Target: a band gap of 4.717 eV (within 0.020 eV) for BaZnCO3F2 (P6_3/m). The biaxial strain in the (10-10) plane is varied and each setting is calculated with PBEsol in Quantum ESPRESSO. Calculations are available only at -3, -1.5, 0, +1.5 and +3 %.

The search begins at 0 % with a result of 5.008 eV. Above target, direction unknown: a run at -3 % gives 5.045 eV. The change moved away from the target. A run on the other side, at +1.5 %, gives 4.861 eV. Right direction, not far enough: the next run is at +3 %, giving 4.710 eV. The result meets the target of 4.717 eV within the tolerance. The search is complete. Interpolating between runs gives about +2.93 % for exactly 4.717 eV.

The runs described above appear in the following table in order of execution.

\begin{tabular}{lr}
\hline
strain (\%) & band gap (eV) \\
\hline
0 & 5.008 \\
-3 & 5.045 \\
1.5 & 4.861 \\
3 & 4.710 \\
\hline
\end{tabular}